### Which biaxial strain in the (001) plane gives Sn2Sb2Se5 (Cm) the volume per atom I want

This page records a search for the biaxial strain in the (001) plane that brings the volume per atom of Sn2Sb2Se5 (Cm) to 28.05 Å³ (tolerance 0.05 Å³), using PBEsol in VASP. The only settings available for runs are 0, +0.8, +1.6 and +2.4 %.

I started at 0 %, which gives 27.42 Å³. The result so far is too low. Since stretching a crystal usually gives it more volume, I moved to +1.6 %, which gives 28.03 Å³. That is within the tolerance, so the search ends here.